## Which of the crystals that contain arsenic has the wanted estimated Vickers hardness

The target was an estimated Vickers hardness of 21 GPa, within 1 GPa, and the candidates were 10 crystals that contain arsenic. I calculated them one at a time with r2SCAN+D4 in the unnamed plane-wave code.

The table below lists the bulk modulus of each candidate, taken from earlier calculations.

| candidate | bulk modulus (GPa) |
|---|---|
| Ga3InAs4 (P-43m) | 70 |
| InAs (zinc blende) | 59 |
| BAs (zinc blende) | 144 |
| AlAs (zinc blende) | 78 |
| GaAs (zinc blende) | 75 |
| Ga4AsP3 (Amm2) | 86 |
| GaIn3As4 (P-43m) | 63 |
| In3AsP2 (I-4m2) | 66 |
| GaAlAs2 (R3m) | 76 |
| Al4AsP3 (Amm2) | 89 |

In earlier results for crystals that contain arsenic, the estimated Vickers hardness was mostly higher when the bulk modulus was higher, which I used to pick the next candidate. First I calculated AlAs. Its estimated Vickers hardness was 7 GPa. The result fell short, so the next pick was BAs, which has a higher bulk modulus (144 GPa). That gave 21 GPa. That was within the tolerance of the target, so this crystal was the one I was looking for.